## Finding the pressure that gives TaSe2 (P6_3/mmc) the right product of resistivity and mean free path

To settle which pressure yields a product of resistivity and mean free path of 15.767 ×10⁻¹⁶ Ω m² for TaSe2 (P6_3/mmc), within 0.100 ×10⁻¹⁶ Ω m², a series of PBE+D3(BJ) calculations was run in VASP 6.6.1. Runs are available at 0, 1, 2 and 4 GPa and at no other settings.

At 0 GPa, the opening run comes out at 17.393 ×10⁻¹⁶ Ω m².
The search began at the edge of the range, where the result turned out too high. That narrowed the options to settings on one side only, and the following run, with 2 GPa, gives 15.769 ×10⁻¹⁶ Ω m².
That falls inside the tolerance, which brings the search to a close.